**Finding the biaxial strain in the (001) plane that gives Li2Se (antifluorite) a chosen minimum direct gap**

Goal of this search: a minimum direct gap of 3.39 eV for Li2Se (antifluorite), with a tolerance of 0.01 eV. The setting varied is biaxial strain in the (001) plane. Calculations use PBE+SOC in SIESTA 5.4.2. Before these calculations, the crystal structures had been relaxed with another method, PBEsol. We may pick from 0, +0.5, +1 and +1.5 %. No other setting can be run.

The first run, at 0 %, gives 3.48 eV. Because the first run sat at the end of the range and came out too high, only one side can be searched. +0.5 % is tried next. It yields 3.44 eV. The linear estimate from the last two runs is +1.12 %. Nearest to that is +1 %, which gives 3.39 eV. It meets the tolerance. In total the search took three runs.